We look for the biaxial strain in the (001) plane that brings the strain normal to the plane of SiGe (P2_1/m) to 0.6 %, with a tolerance of 0.1 %. Each run uses PBEsol in GPAW. For this task, you pick your runs from -2, -1, +1 and +2 % and from nothing else.

The first run, at -2 %, gives 1.1 %. So far the result is too high. We know that a crystal that is stretched in a plane usually gets thinner across it. This tells us which side to search, and the next run uses +1 %, which gives -0.5 %. The last two runs, joined by a straight line, suggest about -1.1 %. The closest available choice is -1 %, and it yields 0.5 %. With this result the search is complete.